# Target lattice parameter a of GaSb (zinc blende) via control of share of Sb replaced by As

This search determines the share of Sb replaced by As that brings the lattice parameter a of GaSb (zinc blende) to 5.8413 Å, within 0.0200 Å. Calculations use WC and are performed in GPAW. Runs are available only at the following settings: 0, 25, 50, 75 and 100 %.

Run 1, at 75 %: 5.7995 Å. Result too low. To establish the direction, the next run is at 100 %: 5.6905 Å.

Direction wrong. Next run on the opposite side, at 50 %: 5.9064 Å. Since the target of 5.8413 Å lies between the results for the adjacent settings 50 % and 75 %, and neither is within the tolerance, the search stops here. Best result: 75 %, with 5.7995 Å. The straight line joining both results crosses the target at roughly 65 %.